**Finding a crystal with a set minimum direct gap among crystals of space group R-3m**

This search runs through 10 crystals of space group R-3m one by one. It stops at a minimum direct gap of 5.189 eV, within 0.200 eV. All calculations use r2SCAN in VASP. Earlier calculations give the formation energy of each candidate:

| candidate | formation energy (eV/atom) |
|---|---|
| SrMgTe2 | -1.47 |
| Sr2TeSe | -2.19 |
| RbBiO2 | -1.36 |
| LiScF4 | -3.80 |
| ZrHfS4 | -1.49 |
| ScAl2CNO | -1.86 |
| K2CaC2O6 | -2.20 |
| Y4InN5 | -1.62 |
| HfSn3S8 | -0.78 |
| CsInS2 | -1.07 |

Among crystals of space group R-3m, a higher formation energy mostly goes with a smaller minimum direct gap. Earlier results show this. The choice of candidate follows it.

The first candidate is ScAl2CNO. Its minimum direct gap comes out at 0.949 eV. That is too low. The next candidate has a lower formation energy: LiScF4, at -3.80 eV/atom. It gives 6.559 eV. Too high. K2CaC2O6, with a higher formation energy of -2.20 eV/atom, comes next. It yields 5.114 eV. This crystal meets the target of 5.189 eV. The search stops.